Which of 16 crystals that contain oxygen has a minimum direct gap of 1.74 eV, within 0.10 eV? Candidates are calculated one by one with PBE in Quantum ESPRESSO 7.5. Earlier calculations supply formation energy for all candidates, listed below.

| candidate | structure | formation energy (eV/atom) |
|---|---|---|
| VAlO4 | P6_3mc | -2.651 |
| Ba4Sn5PbO15 | P4/mmm | -1.965 |
| KTaO3 | R-3 | -2.649 |
| Mg6ZnO7 | R-3m | -2.490 |
| Na2ZnGeO4 | C2/m | -1.588 |
| Mg6SiO8 | P6_3mc | -2.135 |
| Pb2SO5 | C2/m | -1.393 |
| Li2TaSbO6 | P4/m | -2.026 |
| Rb3AgO2 | R-3c | -0.880 |
| ZrO2 | P4_2/nmc | -3.402 |
| CoCuSeO | R3m | -0.341 |
| LaNbSi2O8 | I-4m2 | -2.750 |
| KTaO3 | Amm2 | -2.658 |
| HfS2O6 | Pa-3 | -1.925 |
| Sr3Zr2HfO9 | P4/mmm | -3.285 |
| ZnBe3O4 | Amm2 | -2.291 |

Among crystals that contain oxygen, earlier results link a higher formation energy to a smaller minimum direct gap in most cases. The search uses this to pick the next candidate.

Run 1, LaNbSi2O8: 2.36 eV. The result is above target, so Mg6ZnO7, with a higher formation energy of -2.490 eV/atom, is next. It gives 3.40 eV. Mg6ZnO7 breaks the rule of thumb. Other factors besides formation energy matter here. Result too high. Next candidate Pb2SO5, formation energy -1.393 eV/atom, higher than before. Result 3.25 eV. Result too high. Next candidate CoCuSeO, formation energy -0.341 eV/atom, higher than before. Result 0.63 eV. A straight line through the last two results puts the target at a formation energy of about -0.787 eV/atom. Closest remaining: Rb3AgO2 (-0.880 eV/atom), giving 1.75 eV. The result is close enough to 1.74 eV, so this crystal is the one. Search finished.